**Pressure as a control on the minimum direct gap of GaB5P3N3 (P-6m2)**

At which pressure would the minimum direct gap of GaB5P3N3 (P-6m2) come to 0.607 eV, within 0.004 eV? We answered this with rev-vdW-DF2 runs in VASP 6.6.1. The search was limited to the settings for which runs were possible, namely 0, 0.5, 1, 1.5 and 2 GPa.

At 0 GPa, the first result was 0.655 eV.

With the first run at one end of the range and its value too high, the remaining settings all lay on one side. We ran 0.5 GPa next and obtained 0.636 eV.

The last step went the right way but not far enough, so the next run was at 1 GPa. It gave 0.615 eV.

Moving further in the same direction, we ran at 1.5 GPa and obtained 0.596 eV.

The target of 0.607 eV fell between the results of two adjacent settings, 1 GPa and 1.5 GPa. Neither was within the tolerance, so the search found no setting. The closest result, 0.615 eV, came from 1 GPa. A linear estimate placed the target near 1.21 GPa.